Which strain along [111] under uniaxial stress gives CsTlCl3 (Fm-3m) a volume per atom of 36.539 Å³, to within 0.010 Å³? Runs with PBE in the unnamed code settle the question. For this task, you pick your runs from -2, -1, 0, +1 and +2 % and from nothing else.

Run one uses 0 % and returns 36.450 Å³.

So far the result is too low. We know that stretching a crystal usually gives it more volume. This tells us which side to search, and the next run uses +1 %, which gives 36.494 Å³.

The last two runs, joined by a straight line, suggest about +2.0 %. The closest available choice is +2 %, and it yields 36.542 Å³.

With this result the search is complete.

The table below lists every run described above, in the order in which they were made.

```
strain (%)	volume per atom (Å³)
0	36.450
1	36.494
2	36.542
```